# Search over pressure for a target lattice parameter a in TaInSe4 (P-6m2)

At what pressure does the lattice parameter a of TaInSe4 (P-6m2) come to 3.5538 Å, within 0.0010 Å? To answer this, we carried out optB88-vdW calculations with VASP. Runs could be performed only at 0, 0.5, 1 and 2 GPa.

The first run, at 0 GPa, gives 3.5753 Å. At this point the value is too high. It is known that pressure usually shortens the lattice parameters. Following this, we chose 1 GPa, which gives 3.5631 Å. A straight line through the last two runs reaches the target at about 1.76 GPa. The nearest available setting is 2 GPa, which gives 3.5534 Å. The result falls within the tolerance, which completes the search after three runs.